For GeO2 (rutile), the strain along [110] under uniaxial stress is varied until the volume per atom comes to 9.83 Å³ within 0.02 Å³. Runs use UPET with PET-OMat-S. Calculations can be run at -2, -1, 0, +1 and +2 % and at no other settings.

The search starts at −2 % with a result of 9.60 Å³. So far the value is too low. Given that stretching a crystal usually gives it more volume, 0 % is run next and produces 9.76 Å³. A straight line through the last two runs reaches the target at about +0.9 %. The nearest available setting, +1 %, gives 9.84 Å³. The tolerance is met, which completes the search after three runs.